The search is among 14 crystals that contain aluminium. The target is a shear modulus of 28.4 GPa, within 3.0 GPa. Calculations are made singly, with MACE-MPA-0 in MACE 0.3.16.

The formation energy of each candidate is known from earlier calculations. The values are listed below.

| candidate | formation energy (eV/atom) |
|---|---|
| Al7Co (Pmmm) | -0.10 |
| Al3GaCu4O8 (P-3m1) | -2.01 |
| YScAl2O6 (P-3m1) | -3.38 |
| AlCu3Ag3Sn (Pm) | 0.01 |
| Al2CS (P3m1) | -0.55 |
| Al5Sb2As2P (Cm) | -0.35 |
| Al3GaIn2N6 (P1) | -0.80 |
| Al4NiRu (R-3m) | -0.40 |
| AlGa2InSb4 (Pm) | -0.15 |
| Ti4AlCdC2 (P-6m2) | -0.67 |
| Al3Rh (Cu3Au type) | -0.51 |
| AlGa4As5 (I-4) | -0.38 |
| Al3In2CuO8 (Cm) | -2.27 |
| Al3Ga2As4P (Imm2) | -0.45 |

Earlier results for crystals that contain aluminium show that those with a higher formation energy mostly have a lower shear modulus. This is used to guide the choice. First, YScAl2O6 is calculated. The result is 85.9 GPa. Too high a value is found. Next comes Ti4AlCdC2, whose formation energy is higher, at -0.67 eV/atom. The result is 70.8 GPa. The value is too high. The next candidate, AlCu3Ag3Sn, has a higher formation energy (0.01 eV/atom). For it, 21.9 GPa is obtained. A linear estimate points to a formation energy of about -0.08 eV/atom. Among the remaining crystals, Al7Co is closest (-0.10 eV/atom). For it, 30.1 GPa is found. With this crystal, the search is complete after four runs.